Which of 9 crystals that contain sulfur has a minimum direct gap of 4.25 eV, within 0.08 eV? The minimum direct gap is calculated with HSE06 in VASP, one candidate at a time. For all candidates, the mean atomic mass is known in advance:

| candidate | structure | mean atomic mass (u) |
|---|---|---|
| MgCdS2 | P3m1 | 50.21 |
| Be2Cd3Se4S | I-4m2 | 70.32 |
| ScInS2 | R3m | 55.97 |
| Zn3Se2S | P3m1 | 64.36 |
| ZnAg2GeSe2S2 | Fmm2 | 71.98 |
| AlAuHg2S4 | I-42m | 94.17 |
| HfSiS4 | I4_1/amd | 55.80 |
| MgPb2SeS2 | P-3m1 | 96.97 |
| Mg6SeS5 | P-62m | 32.09 |

In crystals that contain sulfur, as earlier results show, the minimum direct gap is mostly smaller where the mean atomic mass is higher. This points to which candidate to take.

1. The search starts with HfSiS4, which gives 2.92 eV.
2. The result is below the target. We therefore turn to a crystal with a lower mean atomic mass, namely Mg6SeS5 (32.09 u), and obtain 4.21 eV.

No further crystals need to be checked, since this one is within the tolerance of the target.